The aim was to find, among 10 zirconium vacancies, a crystal whose defect formation energy is 3.73 eV to within 0.20 eV. Each candidate was calculated separately using PBEsol in Quantum ESPRESSO. The table below gives the outward shift of the neighbours of the candidates, taken from earlier calculations.

| candidate | crystal structure | defect | mean outward shift of neighbours (Å) |
|---|---|---|---|
| Zr5CN4 | R-3m | Zr vacancy (site 3 of 3), cell of 29 atoms | 0.104 |
| ZrAl2 | P6_3/mmc | Zr vacancy, cell of 35 atoms | 0.009 |
| Zr2CuSe4 | spinel | Zr vacancy, cell of 27 atoms | -0.029 |
| ZrTi4N5 | R-3m | Zr vacancy, cell of 39 atoms | 0.029 |
| ZrHf2CN2 | Imm2 | Zr vacancy, cell of 29 atoms | 0.090 |
| ZrHfCN | P3m1 | Zr vacancy, cell of 35 atoms | 0.109 |
| Zr3O | P6_322 | Zr vacancy, cell of 23 atoms | 0.105 |
| Zr3N4 | I-43d | Zr vacancy, cell of 27 atoms | 0.444 |
| ZrNbC2 | R-3m | Zr vacancy, cell of 27 atoms | 0.053 |
| Zr4O | Pm-3m | Zr vacancy (14-fold site), cell of 39 atoms | -0.004 |

For zirconium vacancies, previous results indicate that the outward shift of the neighbours and the defect formation energy tend to rise together: where the outward shift of the neighbours is larger, the defect formation energy is mostly higher as well. This informs the order of candidates.

1. The first candidate is the Zr vacancy in ZrHf2CN2, with a calculated defect formation energy of 4.58 eV.
2. Since the result is above the target, I chose a crystal with a smaller outward shift of the neighbours, namely the Zr vacancy in ZrNbC2 (0.053 Å), which gave 7.00 eV.
3. For the Zr vacancy in ZrNbC2, the outcome departed from the target instead of approaching it, indicating that the outward shift of the neighbours is only a rough guide. Since the result is above the target, I chose a crystal with a smaller outward shift of the neighbours, namely the Zr vacancy in Zr2CuSe4 (-0.029 Å), which gave 3.62 eV.

The result agrees with 3.73 eV, which identifies this crystal as the one sought.